At what pressure does BaAgBi (P6_3/mmc) reach a mean nearest-neighbour distance of 3.1008 Å, within 0.0010 Å? Calculations with PBEsol in GPAW 26.7.0 can answer that, as follows. Runs can be set up at 0, 0.5, 1 and 1.5 GPa, but not at any setting other than these.

The first calculation is at 1.5 GPa and yields 3.0826 Å. Here it helps to recall that pressure usually brings the atoms closer together. The value is currently too low, so the next run uses 0.5 GPa and gives 3.1007 Å. That is within tolerance of the target, so the search stops here.